Which of 9 films with (110) faces that contain sulfur has an electron affinity of 2.47 eV, within 0.10 eV? The electron affinity is calculated with PBEsol in VASP, one candidate at a time.

Values of mean nearest-neighbour distance from prior calculations are available for all candidates:

| candidate | crystal structure | film | mean nearest-neighbour distance (Å) |
|---|---|---|---|
| SnSeS(110) | Imma | 5.3 Å | 2.519 |
| Pb2SeS(110) | P4/mmm | 9.0 Å | 2.909 |
| Mg2SeS(110) | P4/mmm | 13.3 Å | 2.600 |
| BaSrS2(110) | – | 8 Å, Ba at the surface | 2.941 |
| RbInS2(110) | I-42d | 5.2 Å | 2.666 |
| NaLaS2(110) | I4_1/amd | 8.1 Å | 2.739 |
| ZnS(110) | zinc blende | 13.3 Å | 2.288 |
| MgCdS2(110) | P4/mmm | 13.3 Å | 2.606 |
| HfSnS4(110) | Imma | 10.2 Å | 2.444 |

The choice is guided by earlier results for films with (110) faces that contain sulfur: in these, a larger mean nearest-neighbour distance mostly accompanies a smaller electron affinity. For the first candidate, SnSeS(110), the electron affinity is found to be 4.70 eV. As the value is above the target, Pb2SeS(110) is tried next, having a larger mean nearest-neighbour distance (2.909 Å). It yields 3.77 eV. This is too high, so a crystal with a larger mean nearest-neighbour distance is taken next: BaSrS2(110), whose mean nearest-neighbour distance is 2.941 Å. It gives 1.50 eV. The search ends here without a match. On the results so far and the rule guiding the search, the sought crystal should have a mean nearest-neighbour distance between 2.909 Å and 2.941 Å, but none of the untried candidates falls in that range. The nearest result was that of BaSrS2(110), at 1.50 eV.